The aim is to find, among 14 crystals that contain iridium, a crystal whose maximum zone-centre phonon frequency without LO shift is 214.1 cm⁻¹ to within 10.0 cm⁻¹. Candidates are calculated one after another using PBEsol in VASP 6.6.1.

For all candidates, the mean atomic mass is available in advance, as follows.

| candidate | structure | mean atomic mass (u) |
|---|---|---|
| AlIr | CsCl type | 109.60 |
| Ni2CuIr | Pmmm | 93.29 |
| PdIr3 | Cu3Au type | 170.77 |
| TiAlIrW | F-43m | 112.73 |
| IrF3 | R-3c | 62.30 |
| PtIrW2 | Pmm2 | 188.75 |
| Li2CdIr | F-43m | 79.63 |
| TiIrAs | half-Heusler | 105.00 |
| TaCoIrRu | Pmmm | 133.29 |
| IrRuO4 | Cmmm | 59.55 |
| CuIr | NiAs type | 127.88 |
| ScIrSb | P-62m | 119.65 |
| NiIrSiGe | Pmm2 | 87.91 |
| TiAl2Ir | I-4m2 | 73.51 |

The selection is guided by a trend seen in earlier results for crystals that contain iridium: those with a higher mean atomic mass tend to have a lower maximum zone-centre phonon frequency without LO shift.

Calculation begins with Li2CdIr, which gives 378.3 cm⁻¹.

Being too high, the last result points to a higher mean atomic mass. ScIrSb, with 119.65 u, is calculated next and gives 258.7 cm⁻¹.

From the last two results, a straight line indicates a mean atomic mass of roughly 134.57 u. TaCoIrRu, whose mean atomic mass of 133.29 u is nearest among those left, gives 215.1 cm⁻¹.

This candidate satisfies the target within the tolerance, which completes the search after three runs.